Which biaxial strain in the (100) plane gives ZrHfNbN3 (Imm2) a volume per atom of 11.751 Å³? A deviation of up to 0.010 Å³ is accepted. The volume per atom is calculated with SevenNet-0 in SevenNet. The available settings are 0, +0.75, +1.5 and +2.25 %. No others can be computed.

A first calculation at +2.25 % gives 11.981 Å³. So far the result is too high. We know that stretching a crystal usually gives it more volume. That points to +1.5 %, which gives 11.900 Å³. Assuming a straight line through the last two runs, the target falls at about +0.12 %. The nearest setting, 0 %, gives 11.748 Å³. That is within the tolerance, so no further run is needed. Total: three runs.